Question: at which pressure does the lattice parameter a of SnPb2Se3 (I4/mmm) reach 4.2475 Å, within 0.0050 Å? Calculations with PBEsol in Quantum ESPRESSO answer it. Calculations can be done at 0, 1, 2 and 4 GPa and at no other settings.

Starting at 0 GPa gives 4.2735 Å.

Pressure usually shortens the lattice parameters. With the current value too high, the next setting is 1 GPa, which yields 4.2485 Å.

The result is within tolerance, which ends the search after two runs.